We look for the strain along [010] under uniaxial stress that brings the band gap of TiO2 (C2/m) to 2.630 eV (tolerance 0.007 eV), calculating with PBE in VASP 6.6.1. Calculations can be done at 0, +1.2, +2.4 and +3.6 % and at no other setting.

We start at 0 % and get 2.722 eV. Too high on the first run, at the edge of the range. Only one direction is left to search. With +1.2 %, the result is 2.672 eV.

A linear estimate from the last two points puts the target near +2.2 %. We run the closest available setting, +2.4 %, and get 2.629 eV. That is within the tolerance, so the search stops here.